Tuning the density of SiSn (Imm2) by biaxial strain in the (001) plane

We search for the biaxial strain in the (001) plane that brings the density of SiSn (Imm2) to 4.25 g/cm³ ± 0.01 g/cm³, using PW91 in SIESTA. The accessible settings are limited to -1.2, 0, +1.2 and +2.4 %.

The search begins at 0 %, with a result of 4.31 g/cm³. The search moves to +1.2 %, because the value is too high and stretching a crystal usually lowers its density. The result there is 4.25 g/cm³. This is within the tolerance, so the search ends after two runs.